Data on PbTiO3 (P4mm): lattice parameter a versus pressure

The search described below seeks the pressure at which PbTiO3 (P4mm) has a lattice parameter a of 3.847 Å, within 0.004 Å, with every run done with LDA in SIESTA 5.4.2. Runs are available at 0, 5, 10 and 15 GPa and at no other settings, which means the setting in question can only be one of these.

The initial run is made at 0 GPa and gives 3.879 Å. It is known that pressure usually shortens the lattice parameters. With the current value too high, this pointed the search toward 10 GPa, and the run there gave 3.835 Å.

A linear estimate from the last two results places the target near 7.3 GPa. The closest setting available is 5 GPa, where the value is 3.857 Å. The settings 5 GPa and 10 GPa sit next to each other and their results enclose 3.847 Å, but both fall outside the tolerance. Of the two, 5 GPa comes closest, at 3.857 Å. A straight line drawn between the results meets the target at roughly 7.3 GPa.